Exercise: search 13 crystals of four elements for a bulk modulus of 147 GPa. The tolerance is 4 GPa. We calculate one candidate at a time with SevenNet-l3i5+D3(BJ) in SevenNet. For each candidate, the formation energy is known from earlier work. We list them here.

```
candidate   structure  formation energy (eV/atom)
Cs2PbI3Cl3        R3m                       -1.33
HfZn2SiO6          R3                       -2.41
Ca4BiAsO         Cmcm                       -1.67
Sr2SiCO6          R32                       -2.52
AlGa2InSb4         Cm                       -0.07
Li2SbOF5         P3_1                       -2.50
AlGaBi2O6          R3                       -1.90
GaIn5Sb5As         Cm                       -0.06
Li2CdGeSe4      I-42m                       -0.75
W3MoTe2Se6         Pm                       -0.48
Na2NbSbO6         R-3                       -2.07
ZrHfSe3S           Pm                       -1.41
Zn3CdHg2S6         Cm                       -0.60
```

Earlier results for crystals of four elements show a trend. Those with a higher formation energy mostly have a lower bulk modulus. We use this to guide the choice.

We start with AlGa2InSb4. The calculation gives 43 GPa. We are below the target. We therefore move to a lower formation energy. The candidate AlGaBi2O6 has -1.90 eV/atom and gives 132 GPa. The linear estimate gives a formation energy of -2.21 eV/atom. The best match left is Na2NbSbO6, at -2.07 eV/atom. The calculation gives 145 GPa. This lies within the tolerance. The search therefore stops at this crystal.